The aim was to find the biaxial strain in the (0001) plane at which Si3C (P3m1) has a volume per atom of 14.48 Å³, to within 0.02 Å³, using SevenNet-0 calculations in SevenNet. Calculations are available only at -1, -0.5, 0, +0.5 and +1 %, so the answer is limited to these settings.

We started at 0 %, which gives 14.30 Å³.

It is known that stretching a crystal usually gives it more volume. As the value so far is too low, the search turned to +1 %, where the result was 14.47 Å³. That is close enough to the target, 14.48 Å³, and the search stops here after two runs.